## Screening crystals of space group P2/m by their net spin moment per atom

We want a crystal with a net spin moment per atom of 1.27 μB, give or take 0.05 μB, from a set of 11 crystals of space group P2/m. Each candidate gets its own PBEsol calculation in VASP. From earlier calculations, we already know the mean nearest-neighbour distance of every candidate. The table lists them.

```
candidate	mean nearest-neighbour distance (Å)
MnFeCoNi	2.4395
TiCu3O4	1.8570
HfNb2VO8	1.9898
HfTiW2O8	1.9856
FeCoPd2	2.6222
CoRh	2.5216
HfTi2VS8	2.3796
TiTa3O8	1.9951
TiV3O8	1.9027
MnCoSb4	2.5343
FeNiPdPt	2.6064
```

In earlier results for crystals of space group P2/m, the net spin moment per atom was mostly larger where the mean nearest-neighbour distance was larger. This helps decide which candidate to try. Candidate one is MnCoSb4, which gives 0.31 μB. That is too low, so next is a crystal with a larger mean nearest-neighbour distance. This is FeCoPd2, at 2.6222 Å, and it gives 1.34 μB. Drawing a straight line through the last two results, the target should lie near a mean nearest-neighbour distance of 2.6162 Å. The closest remaining candidate is FeNiPdPt (2.6064 Å), which gave 1.08 μB. The search stops here without a match. Going by the results so far and the rule behind the search, the crystal we want should have a mean nearest-neighbour distance between 2.6064 Å and 2.6222 Å, but none of the untried candidates falls in that range. The closest result was for FeCoPd2, at 1.34 μB.